### Which biaxial strain in the (001) plane gives BaSrZrSnO6 (F-43m) the wanted density

The task is to find the biaxial strain in the (001) plane at which BaSrZrSnO6 (F-43m) has a density of 6.119 g/cm³, to within 0.020 g/cm³. The calculations use rigid-ion Morse in LAMMPS 22 Jul 2025. Only the settings -1.2, 0, +1.2 and +2.4 % are available for runs.

The first run, at 0 %, gives 6.225 g/cm³. So far the result is too high. We know that stretching a crystal usually lowers its density. This points to +2.4 % as the next setting, which gives 6.011 g/cm³. The linear estimate from the last two runs is about +1.2 %. We use the closest setting, +1.2 %, and get 6.117 g/cm³. This meets the target of 6.119 g/cm³ within the tolerance, and the search stops.